Selection of crystals that contain calcium by band gap

The target is a band gap of 5.68 eV, with a tolerance of 0.20 eV. The candidates are 13 crystals that contain calcium. The band gap comes from HSE06 calculations in VASP, one crystal at a time. The crystal structures had been relaxed with r2SCAN before these calculations.

For all candidates, the mean atomic mass is known in advance. It is listed here.

| candidate | structure | mean atomic mass (u) |
|---|---|---|
| CaGe2 | rutile | 62 |
| Ca5Se4S | Immm | 55 |
| Ca2AlAgTe4 | I-42m | 91 |
| CaAgP | P-62m | 60 |
| CaFeSbF | P4/nmm | 59 |
| Ca2LaTaO6 | C2/m | 50 |
| Ca3MgO4 | Cmmm | 26 |
| SrCaTiSnO6 | Pmmm | 39 |
| Ca2PtGe3 | P6/mmm | 82 |
| Cs4Ca4SbAs2P | I4mm | 83 |
| CaHf2O5 | Cmcm | 60 |
| Ca4BiAsO | Cmcm | 66 |
| CaSn2PbO6 | Fm-3m | 58 |

For crystals that contain calcium, the band gap mostly falls as the mean atomic mass rises. Earlier results show this. The choice of the next candidate follows it.

First candidate: Ca2LaTaO6, with a band gap of 4.92 eV.

Below the target. The search turns to SrCaTiSnO6, whose mean atomic mass is 39 u, a lower value. Its result is 4.42 eV.

SrCaTiSnO6 did not behave as the rule of thumb expects. Its result went further from the target. So the mean atomic mass alone does not decide. Because the result is too low, Ca3MgO4 is calculated next. Its mean atomic mass of 26 u is lower, and it yields 5.59 eV.

The search ends with this crystal, after three runs. Its result is within the tolerance.